We look for the share of O replaced by S at which Li2O (antifluorite) has a refractive index of 1.973, within 0.010, using PBE in VASP. The set of possible settings is limited to 0, 25, 50, 75 and 100 %.

Starting at 50 %, we get 1.896.

We are below the target and cannot yet tell which way to move, so we run at 100 %. The result is 1.972.

This is within the tolerance, so the search ends here.